Using PBEsol as run in VASP, calculations are performed for Al5GaP6 (Cm) at several values of the strain along [010] under uniaxial stress until its minimum direct gap lies within 0.01 eV of 1.55 eV. The calculations are possible at the settings -2.4, -1.6, -0.8 and 0 % and at no others.

The first calculation, at −1.6 %, gives 1.53 eV. The result so far is too low, but with only one point the direction of change is not yet known. A second run at 0 % gives 1.61 eV. The runs at −1.6 % and 0 % fall on either side of the target, and so −0.8 %, lying between them, is chosen next. It yields 1.58 eV. The search ends without a setting that meets the target of 1.55 eV. It lies between the results of −1.6 % and −0.8 %, two neighbouring settings, and neither is close enough. The nearer one is −1.6 %, which gives 1.53 eV. Joining the two results by a straight line, one would expect to reach the target at about −1.28 %.